**Identifying a crystal with a chosen Grüneisen parameter among crystals with the hcp structure**

We search 11 crystals with the hcp structure for one with a Grüneisen parameter of 1.324 to within 0.100, computing each candidate in turn with PET-OMAD-S in UPET 0.3.1.

Earlier calculations give the shear modulus of each candidate:

```
candidate,shear modulus (GPa)
Tc,103.48
Pb,7.54
Zr,28.73
Sr,6.19
Ba,4.36
Y,21.50
Ru,191.74
Lu,27.16
Ag,40.87
Na,2.74
Ir,178.51
```

Earlier results for crystals with the hcp structure show that a higher shear modulus mostly goes with a larger Grüneisen parameter, which guides the choice of candidates.

First, Y is calculated, yielding 0.551. The value is too low. Next comes Tc, with a higher shear modulus of 103.48 GPa, giving 2.452. From a straight line through the latest two points, the target corresponds to a shear modulus of about 54.84 GPa. We calculate Ag (40.87 GPa), the closest match, and obtain 1.765. Since the value lies above the target, we choose Lu, a crystal with a lower shear modulus (27.16 GPa). It returns 0.942. A linear estimate from the last two results places the target near a shear modulus of 33.52 GPa. The closest remaining candidate, Zr at 28.73 GPa, yields 0.981. Within the candidate set, the search yields no hit. The expected shear modulus of the wanted crystal, inferred from the results and the guiding rule, lies between 28.73 GPa and 40.87 GPa. No untried candidate falls in this range. The closest computed value is 0.981, for Zr.